## Screening crystals of space group I-4m2 for a target band gap

Among 9 crystals of space group I-4m2, the one with a band gap of 7.69 eV, within 0.20 eV, was sought by calculating one candidate after another with HSE06@PBE in GPAW. Each structure entered these calculations after a prior relaxation with PBE. The mean atomic mass, already known for each candidate, is listed in the following table.

| candidate | mean atomic mass (u) |
|---|---|
| GaIn2P3 | 65.4 |
| ZrHfSiGeO8 | 41.5 |
| Hf2SiSnO8 | 52.6 |
| ZrHfGe2O8 | 45.2 |
| RbGaF4 | 38.5 |
| ZrHfO4 | 55.6 |
| YNbO4 | 41.0 |
| LaTaSi2O8 | 42.0 |
| Cd3Te2S | 104.1 |

Earlier results for crystals of space group I-4m2 show that those with a higher mean atomic mass mostly have a smaller band gap, and this guided the choice of candidates. Cd3Te2S is taken first, and its band gap comes to 1.16 eV. Since the result lies below the target, the next candidate has a lower mean atomic mass. It is ZrHfGe2O8, at 45.2 u, and it gives 5.98 eV. Being too low, the result leads to RbGaF4, a candidate with a lower mean atomic mass of 38.5 u. Its calculation gives 7.62 eV. This is the crystal the search was looking for, so no further candidates were examined.